Using PET-MAD-S 1.6 in UPET 0.3.1, we determine the biaxial strain in the (010) plane at which TiTaNb2C4 (P2/m) attains a volume per atom of 10.953 Å³, to within 0.020 Å³. We compute this quantity only at -0.8, 0, +0.8 and +1.6 %.

The search begins at -0.8 %, which yields 10.831 Å³. With the current value too low, we turn to +0.8 %, because stretching a crystal usually gives it more volume. This run yields 11.080 Å³. Drawing a straight line through the two latest results places the target at about -0.02 %. At the nearest setting, 0 %, we find 10.954 Å³. The result meets the tolerance, and no further runs are needed.